# Screening films with (110) faces for a given electron affinity

This brief looks among 14 films with (110) faces for one with an electron affinity of 3.39 eV, with a tolerance of 0.10 eV. Runs use PBE in GPAW 26.7.0, one candidate at a time. The crystal structures were relaxed beforehand with PBEsol.

Known band gaps from earlier calculations, one per candidate:

| candidate | crystal structure | film | band gap (eV) |
|---|---|---|---|
| B3P2N(110) | – | 10 Å, N at the surface | 0.7 |
| Na2PS3(110) | C2/m | 16.7 Å | 2.8 |
| NaCl(110) | rock salt | 9.9 Å | 4.3 |
| SiSn(110) | zinc blende | 8.5 Å, H-capped | 1.2 |
| SiC(110) | zinc blende | 6.2 Å, H-capped | 2.4 |
| CdSnAs2(110) | I-42d | 8.6 Å | 0.6 |
| CuCl(110) | zinc blende | 9.4 Å | 1.1 |
| BP(110) | – | 10 Å, P at the surface | 0.5 |
| InAs(110) | zinc blende | 8.6 Å | 0.9 |
| InAlN2(110) | I-42d | 6.6 Å | 1.0 |
| C(110) | diamond | 5.0 Å, H-capped | 2.3 |
| GaP(110) | – | 10 Å, P at the surface | 1.0 |
| AlSb(110) | zinc blende | 10.9 Å | 0.5 |
| SnSe(110) | rock salt | 4.2 Å | 1.2 |

Among films with (110) faces, a larger band gap has mostly gone with a smaller electron affinity in earlier results. This guides which candidate I try next.

The search begins with Na2PS3(110), with an electron affinity of 2.16 eV.

Since the value falls short, I move to a smaller band gap and choose SiSn(110) (1.2 eV). The result is 3.34 eV.

This is the crystal I was looking for, so the search ends here.